# Pressure as a control on the lattice parameter c of CdHgTeS (R3m)

I sought the pressure at which the lattice parameter c of CdHgTeS (R3m) comes to 21.2180 Å with a tolerance of 0.0100 Å, running PBEsol calculations in VASP at several settings. The available data are limited to the settings 0, 0.5, 1 and 2 GPa.

I started the search at 0 GPa, where the value comes out as 21.4798 Å. It is known that pressure usually shortens the lattice parameters. With the current value too high, this points me towards 1 GPa, where the result is 21.3441 Å.

From the last two runs, a linear estimate puts the target at roughly 1.93 GPa. At 2 GPa, the nearest available setting, the result is 21.2196 Å. This meets the target of 21.2180 Å within the tolerance, which concludes the search.